Which of 12 oxygen vacancies has a defect formation energy of 6.032 eV, within 0.100 eV? We calculate the defect formation energy for one candidate at a time. Each run uses PBEsol in the unnamed code. We start from known values. The table shows the maximum shift of a host atom of each candidate, taken from earlier calculations.

```
candidate	crystal structure	defect	max. shift of a host atom (Å)
NbAlO4	Pbcn	O vacancy (next to 1 Al and 2 Nb), cell of 47 atoms	0.20
LaYO3	R32	O vacancy (site 1 of 2), cell of 39 atoms	0.06
CaZn5O6	P3m1	O vacancy (site 2 of 6), cell of 35 atoms	0.33
LiH3C3N3ClO3	R3m	O vacancy, cell of 27 atoms	0.20
ZrHf2TaO8	Amm2	O vacancy (site 2 of 6), cell of 23 atoms	0.33
NaLiNb2O6	R3	O vacancy (3-fold site), cell of 39 atoms	0.20
Si2GeSnO8	P1	O vacancy (site 2 of 8), cell of 23 atoms	0.47
GeSn3O8	C2/m	O vacancy (site 1 of 3), cell of 35 atoms	0.39
YAlO3	Imma	O vacancy (5-fold site), cell of 39 atoms	0.04
Ba2TiSnO6	Amm2	O vacancy (next to 1 Sn and 1 Ti), cell of 39 atoms	0.32
Si3CO8	C2	O vacancy (site 1 of 4), cell of 23 atoms	0.50
GaCuW2O8	P2	O vacancy (site 2 of 4), cell of 23 atoms	0.67
```

We know something about oxygen vacancies from earlier results. When their maximum shift of a host atom rises, their defect formation energy mostly falls. So a candidate with a larger maximum shift of a host atom likely has a lower defect formation energy. We begin with the O vacancy in LaYO3, which gives 6.649 eV. We are above the target. Next is the O vacancy in NbAlO4, with a larger maximum shift of a host atom of 0.20 Å. Its result is 6.093 eV. This crystal meets the tolerance. The search ends after two runs.